For SiO2 (P6_3/mmc), we look for the share of Si replaced by Sn that brings the density to 2.614 g/cm³, within 0.030 g/cm³. The runs are done with MACE-MPA-0 in MACE. Runs can only be done at 0, 25, 50, 75 and 100 %. Nothing in between is available.

Starting at 25 %, the calculation returns 2.317 g/cm³. The value is below the target. To find the direction, a second run is made at 75 %, giving 2.719 g/cm³. With the target bracketed by 25 % and 75 %, the next setting is 50 %. The result is 2.546 g/cm³. Neither 50 % nor 75 %, adjacent among the available settings, gives a result within the tolerance, although their results enclose 2.614 g/cm³. The closer of the two is 50 % with 2.546 g/cm³. A linear estimate places the crossing at about 60 %.